At which strain along [110] under uniaxial stress does the Fermi velocity of TeSe (P4/mmm) reach 14.14 ×10⁵ m/s, within 0.02 ×10⁵ m/s? Calculations with PBEsol in SIESTA answer this. Calculations are available only at -2.25, -1.5, -0.75 and 0 %.

The first run, at 0 %, gives 14.64 ×10⁵ m/s. At the first setting, which lies at one end of those available, the value is too high. It follows that the next candidate is -0.75 %. This run gives 14.48 ×10⁵ m/s. The last two runs, joined by a straight line, point to about -2.34 %. At -2.25 %, the nearest available setting, the value is 14.15 ×10⁵ m/s. That lies close enough to the target of 14.14 ×10⁵ m/s, and the search stops here.